**Search over biaxial strain in the (001) plane for the mean nearest-neighbour distance of MgZn5O6 (Cm)**

The aim was a mean nearest-neighbour distance of 1.957 Å for MgZn5O6 (Cm), with a tolerance of 0.001 Å, reached by varying the biaxial strain in the (001) plane. All runs were done in LAMMPS 22 Jul 2025 at the rigid-ion Morse level. Runs were available for -3.6, -2.4, -1.2 and 0 %, and only for these.

A first run was made at -2.4 %. It gave 1.948 Å. 0 % was run next and gave 1.962 Å. It lay on the side indicated by physics, since stretching a crystal usually moves its atoms apart and the value so far had been too low. A straight line through the last two runs reached the target at about -0.9 %. The nearest available setting was -1.2 %, which gave 1.955 Å. Between the neighbouring settings -1.2 % and 0 %, the results bracketed the target of 1.957 Å, yet neither lay within the tolerance. The nearer of the two was -1.2 %, at 1.955 Å. Interpolating in a straight line gave about -0.9 % for the target.